The question is at which strain along [001] under uniaxial stress the maximum zone-centre phonon frequency without LO shift of LaRh3B (Pm-3m) comes to 423.88 cm⁻¹, within 0.90 cm⁻¹. The runs use MACE-MPA-0 in MACE 0.3.16. Only the settings 0, +0.75, +1.5 and +2.25 % can be computed.

The first run, at 0 %, gives 412.66 cm⁻¹. Run 1 was at an end of the available range. The value was too low. The search continues on the one remaining side. Setting +0.75 % gives 418.57 cm⁻¹. From the last two runs, a straight line puts the target at about +1.42 %. At +1.5 %, the closest setting, the run gives 424.49 cm⁻¹. This lies within the tolerance. The search is complete after three runs.